# Screening of crystals that contain cadmium for a chosen value of the minimum direct gap

This search targets a minimum direct gap of 0.853 eV (within 0.080 eV) among 12 crystals that contain cadmium. I calculate candidates one by one with PBEsol in Quantum ESPRESSO. All structures were relaxed with PBE prior to the calculations reported here. For guidance, the table below gives the known mean atomic mass of each candidate.

```json
[
  {"candidate": "Cd5Te4S", "structure": "R3m", "mean atomic mass (u)": 110.45},
  {"candidate": "Sc2CdO4", "structure": "spinel", "mean atomic mass (u)": 38.05},
  {"candidate": "ZnCdSn2O6", "structure": "R3", "mean atomic mass (u)": 51.12},
  {"candidate": "MgZn5Cd2S8", "structure": "P3m1", "mean atomic mass (u)": 52.03},
  {"candidate": "ZnCdTe2", "structure": "P3m1", "mean atomic mass (u)": 108.25},
  {"candidate": "Be3Cd3Se5S", "structure": "P3m1", "mean atomic mass (u)": 65.93},
  {"candidate": "Zn3CdSe4", "structure": "P3m1", "mean atomic mass (u)": 78.05},
  {"candidate": "MgZn5Cd2Te8", "structure": "P3m1", "mean atomic mass (u)": 99.80},
  {"candidate": "Ba2CdB6O12", "structure": "R-3", "mean atomic mass (u)": 30.66},
  {"candidate": "MgZn5Cd2Se8", "structure": "P3m1", "mean atomic mass (u)": 75.49},
  {"candidate": "Zn3CdS4", "structure": "P3m1", "mean atomic mass (u)": 54.60},
  {"candidate": "ZnCdTe2", "structure": "R3m", "mean atomic mass (u)": 108.25}
]
```

For crystals that contain cadmium, earlier results indicate that the minimum direct gap is mostly smaller where the mean atomic mass is higher. This guides my choice.

ZnCdSn2O6 is calculated first and gives 1.122 eV. With the result above the target, I move to Zn3CdS4, whose mean atomic mass of 54.60 u is higher. The calculation gives 1.340 eV. The result for Zn3CdS4 moved away from the target, against the rule of thumb, so the mean atomic mass is not all that matters. Since the value is too high, the next candidate should have a higher mean atomic mass. I take MgZn5Cd2Se8 (75.49 u), which yields 0.748 eV. From a linear estimate based on the last two results, I expect the target near a mean atomic mass of 71.78 u. The nearest remaining candidate is Be3Cd3Se5S, at 65.93 u, which yields 0.830 eV. This crystal is the one sought, as its value is close enough to 0.853 eV to meet the tolerance.